# Finding the shear strain between [1-100] and [11-20] that gives Hf (hcp) a target Fermi velocity

Target: a Fermi velocity of 3.43 ×10⁵ m/s for Hf (hcp), within 0.01 ×10⁵ m/s. The setting varied is shear strain between [1-100] and [11-20], and each run is carried out with PBEsol in GPAW. Only the settings 0, +2.25, +4.5 and +6.75 % are available for runs in this workflow.

A first calculation at +2.25 % returns 3.52 ×10⁵ m/s. Since the value is too high and one run gives no sense of direction, 0 % is tried next. The result is 3.56 ×10⁵ m/s.

The last two runs, joined by a straight line, point to about +7.3 %. Running at the nearest available setting, +6.75 %, gives 3.33 ×10⁵ m/s. A straight line through the last two runs reaches the target at about +3.8 %. The nearest available setting is +4.5 %, which gives 3.43 ×10⁵ m/s. This lies within the tolerance, so the search ends.